The question addressed here was at which biaxial strain in the (001) plane the net spin moment per atom of MnCo7 (P4/mmm) would equal 1.346 μB to within 0.008 μB. It was answered with PBEsol calculations in VASP 6.6.1. The grid of settings comprised -2.4, -1.2, 0, +1.2 and +2.4 % only.

The search began at 0 %, where the value was 1.375 μB.

As the first result lay above the target and its dependence on the setting was not yet known, the next run was made at +2.4 %. This gave 1.448 μB.

A straight line through the last two runs reached the target at about -1.0 %. The nearest available setting was -1.2 %, which gave 1.342 μB.

The result met the target of 1.346 μB within the tolerance, so no further runs were made.

The following table summarizes every run carried out for this section, in chronological order.

| strain (%) | net moment per atom (μB) |
|---|---|
| 0 | 1.375 |
| 2.4 | 1.448 |
| -1.2 | 1.342 |